Among 8 crystals with the cubic perovskite structure that contain chlorine, we look for a band gap of 2.30 eV within 0.10 eV. Candidates are run one after another with r2SCAN in VASP. The candidates and their known mean atomic masses are as follows.

| candidate | mean atomic mass (u) |
|---|---|
| KSrCl3 | 47 |
| ZnTlCl3 | 75 |
| AgWCl3 | 80 |
| HfPdCl3 | 78 |
| NaZnCl3 | 39 |
| NaCdCl3 | 48 |
| TlSnCl3 | 86 |
| RbZnCl3 | 51 |

The choice is guided by earlier results for crystals with the cubic perovskite structure that contain chlorine: where the mean atomic mass is higher, the band gap is mostly smaller.

For TlSnCl3, the first candidate, the result is 0.73 eV.

Too low. Moving to a lower mean atomic mass, we try ZnTlCl3 (75 u) and get 2.29 eV.

That matches the target of 2.30 eV, and the search among crystals stops here.